We seek the pressure that brings the density of LaYAl2O6 (Imm2) to 6.065 g/cm³. The tolerance is 0.020 g/cm³. Calculations use SevenNet-0 in SevenNet 0.13.0. Calculations are available only at 0, 3, 6, 9 and 12 GPa.

The first run, at 0 GPa, gives 5.801 g/cm³. Because pressure raises the density, a result that is too low points to 6 GPa. That setting gives 5.989 g/cm³. A linear estimate from the last two runs gives about 8.4 GPa. We run at 9 GPa, the closest setting, and obtain 6.077 g/cm³. The tolerance is met, and the search ends here.